### Lattice parameter b of Ge2Bi2Te3SeS (Cm) as a function of pressure

At which pressure does the lattice parameter b of Ge2Bi2Te3SeS (Cm) reach 5.7672 Å, within 0.0100 Å? We answer this with calculations using PBEsol in VASP. Runs can be done at 0, 2, 4 and 8 GPa, and at no other setting.

The first run, at 8 GPa, gives 5.6466 Å.

The next run uses 2 GPa and gives 5.8405 Å. This choice follows from two facts: the value so far is too low, and pressure usually shortens the lattice parameters.

A linear estimate from the last two runs puts the target near 4.3 GPa. We use the closest available setting, 4 GPa. It gives 5.7675 Å.

The result meets the target of 5.7672 Å within the tolerance. The search stops here.